Selecting from sheets that contain germanium by effective hole mass

The search covers 10 sheets that contain germanium, and ends when a candidate with an effective hole mass of 1.23 mₑ, within 0.06 mₑ, is found. Each r2SCAN+rVV10 calculation is done in VASP. Previously calculated values of the minimum direct gap are as follows for each candidate.

```json
[
  {"candidate": "ScGeBiTe4", "form": "single layer", "minimum direct gap (eV)": 1.0},
  {"candidate": "GeH", "form": "2 layers", "minimum direct gap (eV)": 1.5},
  {"candidate": "Ge5Sn3Se4S4", "form": "single layer", "minimum direct gap (eV)": 1.3},
  {"candidate": "GeSnSb4Te8", "form": "single layer", "minimum direct gap (eV)": 0.8},
  {"candidate": "ZnGeSn2O4", "form": "single layer", "minimum direct gap (eV)": 2.7},
  {"candidate": "Ge2Sb4Te5Se3", "form": "single layer", "minimum direct gap (eV)": 0.9},
  {"candidate": "GeSnS3", "form": "single layer", "minimum direct gap (eV)": 2.2},
  {"candidate": "GeO", "form": "5 layers", "minimum direct gap (eV)": 1.6},
  {"candidate": "GeSn2Se3S3", "form": "2 layers", "minimum direct gap (eV)": 0.7},
  {"candidate": "ScGe2SbS5", "form": "single layer", "minimum direct gap (eV)": 0.9}
]
```

Earlier results for sheets that contain germanium show that those with a larger minimum direct gap mostly have a larger effective hole mass, which guides the choice of candidate.

1. The first calculation, for ScGe2SbS5, gives an effective hole mass of 0.47 mₑ.
2. Since this lies below the target, the next candidate is Ge5Sn3Se4S4, with a larger minimum direct gap of 1.3 eV. It gives 0.47 mₑ.
3. This is too low, so a crystal with a larger minimum direct gap is tried next: GeO, whose minimum direct gap is 1.6 eV. It gives 1.26 mₑ.

This is the crystal that matches 1.23 mₑ, so the search finishes here.